Finding the right pressure for a chosen lattice parameter c in ZrNb3N4 (R-3m)

The question here is which pressure brings the lattice parameter c of ZrNb3N4 (R-3m) to 30.575 Å, within 0.010 Å. We answer it with PBE calculations in VASP 6.6.1. Runs are possible at 0, 2, 4 and 6 GPa, and at no other settings.

A first calculation at 4 GPa yields 30.639 Å.

Physics gives a clear hint here, since pressure usually shortens the lattice parameters. As the value so far is too high, the next step is 6 GPa, which yields 30.577 Å. That is close enough, and the search ends.